One of 9 films that contain bromine with an ionisation energy of 5.94 eV, within a tolerance of 0.04 eV, is sought. The candidates are calculated in turn with HSE06, using VASP. The crystal structures had been relaxed beforehand with PBEsol. Earlier calculations provide the band gap for every candidate. These values are collected in the following table.

| candidate | crystal structure | film | band gap (eV) |
|---|---|---|---|
| InBr(010) | Cmcm | 18.1 Å | 1.41 |
| RbBr(110) | CsCl type | 8.6 Å | 4.65 |
| Cs2RbBr3(001) | – | 10 Å, Cs at the surface | 5.27 |
| Sr2BrCl3(010) | – | 13 Å, Br at the surface | 5.76 |
| Mg3BrF5(110) | – | 10 Å, Br at the surface | 2.37 |
| NaBr(110) | rock salt | 10.5 Å | 4.81 |
| Ge4Br(111) | – | 13 Å, H-capped, Br at the surface | 0.91 |
| Cd2AsBr(11-20) | P3m1 | 6.7 Å | 1.85 |
| Cs2PtH2Br4(110) | – | 8 Å, H at the surface | 3.70 |

The choice is guided by a trend seen in earlier results for films that contain bromine: among them, a larger band gap mostly goes with a higher ionisation energy. As the first candidate, Cs2RbBr3(001) is taken. Its ionisation energy comes out as 6.25 eV. To lower the result, a crystal with a smaller band gap is required, and RbBr(110), with 4.65 eV, is selected. It gives 5.93 eV. The result lies within the tolerance of the target, so this is the crystal that was looked for, and the search is concluded after two runs.